Finding a suitable minimum direct gap among crystals with the zinc-blende structure

Among 10 crystals with the zinc-blende structure, we look for one with a minimum direct gap of 4.5 eV, within 0.2 eV. The minimum direct gap is calculated with LDA (VWN) using FLEUR, for one candidate after another. These calculations start from structures that had been relaxed with PBEsol, not with the method used for the values themselves. The table below gives the known mean atomic mass of each candidate.

```
candidate  mean atomic mass (u)
AlAs                      50.95
ZnS                       48.72
SiC                       20.05
ZnSe                      72.18
InP                       72.90
MgSe                      51.64
AlN                       20.49
SnC                       65.36
TiGe                      60.25
GaN                       41.87
```

Earlier results for crystals with the zinc-blende structure show that those with a higher mean atomic mass mostly have a smaller minimum direct gap, and this guides the choice of candidates.

Our first choice is TiGe, and its minimum direct gap turns out to be 0.2 eV.

Below the target: a lower mean atomic mass is needed, and SiC, at 20.05 u, gives 4.5 eV.

This matches the target within the tolerance, so this crystal is the one we were looking for.